# Crystals that contain iron with a prescribed maximum atomic spin moment

Calculations with HSE06 in the unnamed plane-wave code, one candidate at a time, are to find which of 12 crystals that contain iron has a maximum atomic spin moment of 4.140 μB within 0.040 μB. For each candidate the mean nearest-neighbour distance is known from earlier calculations and appears in the following table.

\begin{tabular}{lr}
\hline
candidate & mean nearest-neighbour distance (Å) \\
\hline
Fe7Co (Fm-3m) & 2.615 \\
Fe7Ru (Fm-3m) & 2.647 \\
Ba2TaFeO6 (Fm-3m) & 2.174 \\
FeCo (CsCl type) & 2.485 \\
AlFeAu2O4 (R-3m) & 2.002 \\
Ba2SrFe3O9 (P-3m1) & 2.111 \\
Fe3Pt (Cu3Au type) & 2.673 \\
FeRu5Sn6 (C2/m) & 2.658 \\
Fe2PtPb (F-43m) & 2.758 \\
Mn2FeC6N6 (P-31m) & 1.361 \\
FeNiPt2 (P4/mmm) & 2.666 \\
Fe2Ni4Pt3 (C2/m) & 2.564 \\
\hline
\end{tabular}

Among crystals that contain iron, a larger mean nearest-neighbour distance has mostly come with a smaller maximum atomic spin moment in earlier results, which guides the selection. For Ba2SrFe3O9, the first candidate, the maximum atomic spin moment comes out as 3.719 μB. The result is too low, which points to a smaller mean nearest-neighbour distance. The next candidate is therefore AlFeAu2O4, with a mean nearest-neighbour distance of 2.002 Å, and it gives 4.148 μB. This crystal matches the target, and the search ends here.